Which of these 11 crystals of two elements has a Debye temperature of 165 K, give or take 10 K? We go through them one by one, computing the Debye temperature with vdW-DF-C09 in SIESTA.

We already know the mean atomic mass of all the candidates:

| candidate | mean atomic mass (u) |
|---|---|
| SnSb (rock salt) | 120.23 |
| RuW (WC type) | 142.45 |
| CdSb2 (Pna2_1) | 118.64 |
| Ni3Si (Cu3Au type) | 51.04 |
| SiSn (zinc blende) | 73.40 |
| IrO2 (Pa-3) | 74.74 |
| SrH2 (Pnma) | 29.88 |
| WO3 (Cmcm) | 57.96 |
| In2Te5 (I4/m) | 123.95 |
| Cd2Si (antifluorite) | 84.30 |
| BiSb (R3m) | 165.37 |

What guides the choice is a trend in earlier results for crystals of two elements: where the mean atomic mass is higher, the Debye temperature is mostly lower.

Our first pick is SnSb. It comes out at 215 K.

The value lies above the target. A crystal with a higher mean atomic mass should help, so RuW (142.45 u) is next, giving 388 K.

For RuW the rule of thumb fails, and the result drifts away from the target. So the mean atomic mass isn't everything, and we carry on. We're above the target, so we pick BiSb, whose mean atomic mass of 165.37 u is higher. That gives 161 K.

So this is the crystal we were looking for.